I am looking for a crystal among 12 crystals that contain platinum whose mean nearest-neighbour distance is 2.44 Å, within 0.01 Å. Each candidate is calculated in turn with PET-MAD-S 1.6 in UPET. Here is the mean atomic mass of each candidate, known beforehand.

<table>
<tr><th>candidate</th><th>structure</th><th>mean atomic mass (u)</th></tr>
<tr><td>Pt2SiGe</td><td>P2_1/m</td><td>122.72</td></tr>
<tr><td>Nb2PtW</td><td>Amm2</td><td>141.18</td></tr>
<tr><td>ZnCoPt2O4</td><td>P2/m</td><td>72.31</td></tr>
<tr><td>AlPt</td><td>P2_13</td><td>111.03</td></tr>
<tr><td>SrPt2As2</td><td>P4/nmm</td><td>125.52</td></tr>
<tr><td>ZnGa8Pt</td><td>C222</td><td>81.82</td></tr>
<tr><td>Hf3PtS8</td><td>R-3m</td><td>82.25</td></tr>
<tr><td>BaPtGe</td><td>P2_13</td><td>135.01</td></tr>
<tr><td>NiPt2IrSi2</td><td>R-3m</td><td>116.21</td></tr>
<tr><td>PtGe4Te3Se2</td><td>Cm</td><td>102.63</td></tr>
<tr><td>Pt3IrSi2Ge2</td><td>Pm</td><td>122.36</td></tr>
<tr><td>Al2PtRh</td><td>P4/mmm</td><td>87.99</td></tr>
</table>

For crystals that contain platinum, those whose mean atomic mass is higher have mostly had a mean nearest-neighbour distance that is larger as well, according to earlier results. That guides which candidate comes next.

1. The calculation for NiPt2IrSi2, the first candidate, gives 2.41 Å.
2. The result is below the target. I turn to a crystal with a higher mean atomic mass, Pt3IrSi2Ge2 (122.36 u), which gives 2.44 Å.

That matches the target of 2.44 Å, and the search stops after two runs.